Candidates come from a set of 11 crystals that contain arsenic, and PBE calculations in GPAW 26.7.0 give the Debye temperature of each in turn until one reaches 327 K, within 7 K. The following table gives the mean atomic mass of the candidates, known before the search.

```
candidate          structure  mean atomic mass (u)
Al4AsP3                   Pm                 34.47
In4Sb3As               P-43m                112.44
In2BAsP2                Imm2                 62.89
Na3AsSe4             P-42_1c                 57.47
Al3Ga3Bi2SbAs3            Cm                 87.88
AlGa5As6                  Cm                 68.76
ZnSiAs2                I-42d                 60.83
Li2ZnCdAs2             P-4m2                 56.92
LiZnAs          half-Heusler                 49.08
AlInAs2                P-4m2                 72.91
Al2InAs3                P3m1                 65.59
```

The search draws on earlier results for crystals that contain arsenic, which show that a higher mean atomic mass mostly comes with a lower Debye temperature.

1. We start with LiZnAs, which gives 373 K.
2. Too high, so we turn to Na3AsSe4, whose mean atomic mass of 57.47 u is higher. It gives 158 K.
3. A straight line through the last two results puts the target at a mean atomic mass of about 50.88 u. Of the remaining candidates, Li2ZnCdAs2 comes nearest (56.92 u) and gives 324 K.

With 324 K, Li2ZnCdAs2 falls within the tolerance, and the search stops after three runs.